# Search of crystals that contain oxygen for a set value of minimum direct gap

Which of 14 crystals that contain oxygen has a minimum direct gap of 3.039 eV, within 0.100 eV? To answer this, the minimum direct gap is calculated for one candidate at a time with r2SCAN+D3(BJ) in the unnamed plane-wave code. Before these calculations, the crystal structures were relaxed with PBEsol. Each candidate is listed below together with its mean atomic mass, which is already known.

```json
[
  {"candidate": "ScInCu2O4", "structure": "C2/m", "mean atomic mass (u)": 43.86},
  {"candidate": "CsTe2O6", "structure": "R-3m", "mean atomic mass (u)": 53.79},
  {"candidate": "Zr4HfO10", "structure": "R-3m", "mean atomic mass (u)": 46.89},
  {"candidate": "MgZnBi4O12", "structure": "Pm", "mean atomic mass (u)": 62.09},
  {"candidate": "Na8Ti3SnO12", "structure": "C2", "mean atomic mass (u)": 26.59},
  {"candidate": "Sr4RhSbO8", "structure": "C2/m", "mean atomic mass (u)": 50.22},
  {"candidate": "ScAl2InO6", "structure": "P2_1/c", "mean atomic mass (u)": 30.97},
  {"candidate": "Sr2ZrTiO6", "structure": "I4/m", "mean atomic mass (u)": 41.03},
  {"candidate": "LaTa2AgO7", "structure": "I-4m2", "mean atomic mass (u)": 65.52},
  {"candidate": "HfTi3O8", "structure": "Cm", "mean atomic mass (u)": 37.51},
  {"candidate": "LuV4AgO12", "structure": "P-1", "mean atomic mass (u)": 37.70},
  {"candidate": "YScAl2O6", "structure": "P2_1/c", "mean atomic mass (u)": 28.38},
  {"candidate": "LaScAl2O6", "structure": "P2_1/c", "mean atomic mass (u)": 33.38},
  {"candidate": "MgZnSn2O6", "structure": "R3", "mean atomic mass (u)": 42.31}
]
```

Earlier results for crystals that contain oxygen show that those with a higher mean atomic mass mostly have a smaller minimum direct gap. This trend, which holds for crystals that contain oxygen, guides the choice of candidates.

The search starts with YScAl2O6, which gives 4.018 eV. Too high, so the search moves to a higher mean atomic mass. HfTi3O8, at 37.51 u, yields 3.033 eV. This crystal matches the target within the tolerance and is the one sought.